Among 11 crystals of two elements, a crystal with a bulk modulus of 111 GPa ± 7 GPa is sought. Candidates are calculated one after another using the unnamed code at the r2SCAN level.

The volume per atom of each candidate is known from earlier calculations and is listed below.

<table>
<tr><th>candidate</th><th>structure</th><th>volume per atom (Å³)</th></tr>
<tr><td>K2S</td><td>antifluorite</td><td>33.96</td></tr>
<tr><td>SnO</td><td>P4/nmm</td><td>17.88</td></tr>
<tr><td>Nb2O5</td><td>C2/m</td><td>14.02</td></tr>
<tr><td>Li2S</td><td>antifluorite</td><td>15.35</td></tr>
<tr><td>TiCo</td><td>CsCl type</td><td>13.33</td></tr>
<tr><td>Ti3Al</td><td>P-6m2</td><td>17.02</td></tr>
<tr><td>VO2</td><td>rutile</td><td>9.72</td></tr>
<tr><td>SiO2</td><td>P4_12_12</td><td>14.30</td></tr>
<tr><td>GaAs</td><td>P4/mmm</td><td>18.63</td></tr>
<tr><td>MgO</td><td>P6_3mc</td><td>11.86</td></tr>
<tr><td>Li2O</td><td>antifluorite</td><td>7.97</td></tr>
</table>

Among crystals of two elements, a larger volume per atom has mostly been found together with a lower bulk modulus in earlier results, and the search is guided accordingly.

Starting with SnO, a value of 24 GPa was obtained. As the last result is too low, VO2, with a smaller volume per atom (9.72 Å³), was calculated next and gave 242 GPa. Joining the last two results by a straight line, the target corresponds to a volume per atom of approximately 14.62 Å³. The calculation for SiO2, the nearest remaining candidate at 14.30 Å³, gave 14 GPa. A linear estimate from the last two points places the target near a volume per atom of 12.35 Å³. The closest remaining candidate is MgO, at 11.86 Å³, which yielded 112 GPa. The result lies within the tolerance, and the crystal is taken as the one that was looked for.